**Choice of a crystal with a prescribed effective electron mass from crystals that contain tin**

The question here is which of 8 crystals that contain tin has an effective electron mass of 0.38 mₑ, within 0.01 mₑ. I calculated the effective electron mass for one candidate at a time with PBE in ABINIT. The table below lists the band gap of each candidate, taken from earlier calculations.

```
candidate  structure  band gap (eV)
Cs2SnCl6       Fm-3m            2.6
SnSiO4        C222_1            2.9
Cs4SnO4         C2/c            2.3
Sr2HfSnO6       I4/m            3.9
ZrSn3C4        P-43m            1.7
Sr2ZrSnO6       I4/m            3.8
SiSnC2           R3m            1.0
Zr3SnC4        P-43m            0.3
```

Earlier results show a tendency among crystals that contain tin: a larger band gap mostly goes with a larger effective electron mass. This served as a guide for the choice.

1. A first calculation for Cs2SnCl6 gave 0.69 mₑ.
2. This is too high, so I turned to a crystal with a smaller band gap: Zr3SnC4, whose band gap is 0.3 eV. It gave 0.29 mₑ.
3. From the last two results, a linear estimate pointed to a band gap of about 0.8 eV. Among the remaining candidates, SiSnC2 was closest, with 1.0 eV, and its result was 0.32 mₑ.
4. A straight line through the last two results put the target at a band gap of about 2.4 eV. Of the remaining candidates, Cs4SnO4 came nearest (2.3 eV) and gave 0.38 mₑ.

That places the crystal within the tolerance, and the search among the candidates ended there.